This report tracks a search among 12 films with (11-20) faces for a surface energy of 0.58 J/m² within 0.07 J/m², using PET-OMAD-S in UPET, one candidate per run.

The table lists the mean nearest-neighbour distance of each candidate as obtained in earlier calculations.

```
candidate         crystal structure   film  mean nearest-neighbour distance (Å)
ZrTe(11-20)               NiAs type  5.6 Å                               2.8241
TiTaSi2(11-20)                P-6m2  7.3 Å                               2.5757
AlInSbP(11-20)                  R3m  4.2 Å                               2.4545
NiS(11-20)                NiAs type  8.5 Å                               2.2363
NaAgBrCl(11-20)                 R3m  8.1 Å                               2.6394
Ga2InSbP2(11-20)               P3m1  8.1 Å                               2.4392
MgZn3HgS5(11-20)                R3m  5.8 Å                               2.3016
GaAuAsP(11-20)                  R3m  3.9 Å                               2.3239
Zn3Te2Se(11-20)                P3m1  6.4 Å                               2.4941
NaBiTe2(11-20)                  R3m  7.9 Å                               2.8828
MgSnN2(11-20)                 P-6m2  7.5 Å                               2.1050
MoSiC2(11-20)                   R3m  7.8 Å                               1.8771
```

Among films with (11-20) faces, a larger mean nearest-neighbour distance has mostly gone with a lower surface energy in earlier results, and the choice follows this.

The first calculation, for Zn3Te2Se(11-20), gives 0.33 J/m².

Since the value is too low, we pick Ga2InSbP2(11-20), whose mean nearest-neighbour distance is smaller at 2.4392 Å. The result is 0.45 J/m².

Below target. The next candidate, GaAuAsP(11-20), has a smaller mean nearest-neighbour distance of 2.3239 Å and gives 0.58 J/m².

This crystal is therefore the one looked for. Search complete after three runs.